We search for the biaxial strain in the (001) plane at which the volume per atom of ZrHfO4 (Pmmn) equals 10.450 Å³ within 0.020 Å³, using PBEsol in VASP. Runs can only be done at -3, -2, -1 and 0 %. Nothing in between is available.

A first run at -1 % gives a value of 10.773 Å³. We know that stretching a crystal usually gives it more volume. With the value so far too high, the next setting to try is -3 %. It gives 10.455 Å³. This meets the tolerance, which ends the search after two runs.